The task was to set the strain along [11-20] under uniaxial stress so that Li2ZrN2 (P-3m1) had a volume per atom of 10.08 Å³, within 0.01 Å³. Calculations with PBEsol in VASP 6.6.1 answered it. Runs were possible only at -1.5, 0, +1.5 and +3 %.

At -1.5 %, the first run gave 9.89 Å³. The current value was too low. The next step followed from the fact that stretching a crystal usually gives it more volume. We chose 0 %. It gave 9.98 Å³. Fitting a straight line to the last two points gave about +1.7 %. At +1.5 %, the nearest available setting, the value was 10.07 Å³. That fell within the tolerance. No further run was needed.